We want the strain along [001] under uniaxial stress at which the band gap of MoTeS (Cm) reaches 0.59 eV, within 0.01 eV. r2SCAN calculations in GPAW 26.7.0 answer this. The geometries are those relaxed with PBE+D3(BJ), not with the method used for the values. We restrict the search to the settings we can compute, which are 0, +1.5, +3 and +4.5 %.

At 0 % the calculation gives 0.77 eV.

The first run used a setting at one end of the range and gave a value that is too high. Only settings on one side remain. The next run therefore uses +1.5 %, which gives 0.68 eV.

Fit a straight line to the last two points. It predicts the target at about +3.0 %. At +3 %, the nearest setting, we obtain 0.59 eV.

This meets the target of 0.59 eV. The search ends.